Matching a target density among crystals of space group Pmmm

Among 16 crystals of space group Pmmm, a crystal with a density of 7.30 g/cm³, within 0.40 g/cm³, was sought. Candidates were calculated one after another with PBE in VASP. The table below gave the known mean atomic mass of each candidate.

```
candidate	mean atomic mass (u)
CsPbICl2	107.58
Na2In3SnPb2	115.44
Co2PdPt	104.84
Fe2CoNi2Pd2Pt	86.99
FeCoNiPt	92.14
Y2Sc3AlN6	35.31
Ga2Co3Ag3	79.98
HfSi2SnO8	40.11
CaAlAgAs2	64.95
Zr2HfNbSi4	70.77
Zr4Al3Ga	64.45
Co3NiSi8	38.35
TiAlCoMo	57.43
TiNbGe2	71.51
Ta2CN	96.98
Al4NiCu2Ag	50.20
```

For crystals of space group Pmmm, earlier results showed that the density was mostly higher where the mean atomic mass was higher. The search made use of this.

Calculation began with Co2PdPt, whose density came out at 12.99 g/cm³. The value lay above the target. Zr4Al3Ga, with a lower mean atomic mass of 64.45 u, was calculated next and gave 5.57 g/cm³. The linear estimate from the last two results pointed to a mean atomic mass of about 73.87 u, and TiNbGe2, whose mean atomic mass was 71.51 u, came closest of the remaining crystals. It gave 7.14 g/cm³. This crystal met the tolerance, and the search stopped after three runs.